## Solving for biaxial strain in the (0001) plane: the density of SiGe2C (P3m1)

For SiGe2C (P3m1), we search for the biaxial strain in the (0001) plane at which the density equals 4.563 g/cm³ within 0.020 g/cm³. All runs use PET-MAD-S 1.6 in UPET 0.3.1. The set of possible settings consists of -1.5, 0, +1.5 and +3 % and nothing in between.

We begin with 0 %. The result is 4.681 g/cm³. We know that stretching a crystal usually lowers its density. With the current value too high, this points to +3 %, which yields 4.458 g/cm³.

The last two runs, joined by a straight line, reach the target near +1.6 %. The run at +1.5 %, the nearest setting, returns 4.569 g/cm³. This matches the target 4.563 g/cm³ within the tolerance, so no further run is needed. The search uses three runs.

The table lists every run described above, in the order in which we make them.

<table>
<tr><th>strain (%)</th><th>density (g/cm³)</th></tr>
<tr><td>0</td><td>4.681</td></tr>
<tr><td>3</td><td>4.458</td></tr>
<tr><td>1.5</td><td>4.569</td></tr>
</table>